We want the band gap of LaGaO3 (R-3c) to come to 3.669 eV, within 0.040 eV, by changing the biaxial strain in the (0001) plane. Calculations with r2SCAN in the unnamed code show when it does. The choice is limited to 0, +1.2, +2.4 and +3.6 %, the only settings at which runs can be made.

We start at +2.4 % and get 3.946 eV. This is above the target, but one point does not give a direction. A second run at 0 % gives 4.444 eV.

A straight line through the last two runs reaches the target at about +3.7 %. The nearest available setting is +3.6 %, which gives 3.694 eV. The result is within the tolerance, so no more runs are needed. The search took three runs.